# LiNbO2 (P6_3/mmc): the pressure that gives a chosen density

Search over pressure for LiNbO2 (P6_3/mmc). Target density: 5.94 g/cm³ within 0.03 g/cm³. Each run is a PBEsol calculation in VASP. The available settings are 0, 4, 8 and 16 GPa. No others can be run.

Run 1, at 0 GPa: 5.82 g/cm³. Current value: too low. Since pressure raises the density, the search moves toward 4 GPa. The run at 4 GPa gives 5.96 g/cm³. This is within the tolerance. The search ends here. By interpolation, the setting for exactly 5.94 g/cm³ is about 3.43 GPa.